Among 10 crystals that contain silicon, which one reaches a Young's modulus of 75 GPa within 7 GPa? PBE+D3(BJ) calculations in VASP test one candidate at a time.

The volume per atom of each candidate is known from earlier calculations and is listed below.

| candidate | volume per atom (Å³) |
|---|---|
| SiSeS (P3m1) | 19.286 |
| ZnSiN2 (P3m1) | 10.496 |
| HfSiSe (P4/nmm) | 17.624 |
| V2MoSiO10 (P-4) | 12.529 |
| SiS2 (P4_2/nmc) | 20.448 |
| SiGeCO2 (C222_1) | 11.405 |
| Si3GeC2O4 (C2) | 11.088 |
| SiS2 (Ibam) | 23.707 |
| SiGe3C2O4 (C2) | 11.801 |
| SiPbS4 (P-4m2) | 23.325 |

Earlier results for crystals that contain silicon show that those with a larger volume per atom mostly have a lower Young's modulus. This guides the choice among the candidates.

First comes ZnSiN2. Its Young's modulus is 240 GPa. Too high, so the search moves to a larger volume per atom. The choice is SiPbS4, with 23.325 Å³, which gives 40 GPa. The last two results, joined by a straight line, call for a volume per atom near 21.080 Å³. Among those left, SiS2 (P4_2/nmc) (20.448 Å³) is closest. It gives 53 GPa. This is too low, so the next candidate has a smaller volume per atom: SiSeS, at 19.286 Å³. It gives 77 GPa. This is the crystal that was looked for, and the search stops here.